The task is to find a Debye temperature of 457.86 K, within 10.00 K, among 10 crystals of space group P4/mmm. Candidates are calculated one at a time using PBEsol in GPAW.

Earlier calculations give the mean nearest-neighbour distance of each candidate:

```
candidate,mean nearest-neighbour distance (Å)
BaTiSO2,2.279
GaInSe2,2.809
LuAlIn2,3.093
TaWC2,2.195
Mn2ZnAl,2.588
Al2PtRu,2.606
Al2NiRu,2.537
HfNbCN,2.232
ZrTaC2,2.261
TiGa,2.778
```

The choice is guided by earlier results for crystals of space group P4/mmm: where the mean nearest-neighbour distance is larger, the Debye temperature is mostly lower.

First, BaTiSO2: the result is 495.50 K.

To bring the value down, the next candidate has a larger mean nearest-neighbour distance. This is Al2NiRu at 2.537 Å, giving 555.20 K.

Against the rule of thumb, Al2NiRu took the value further from the target. The mean nearest-neighbour distance alone does not decide the outcome, and we go on. Since the value is above the target, we turn to TiGa, with a larger mean nearest-neighbour distance of 2.778 Å. It returns 456.53 K.

This is within the tolerance, so this crystal is the one sought.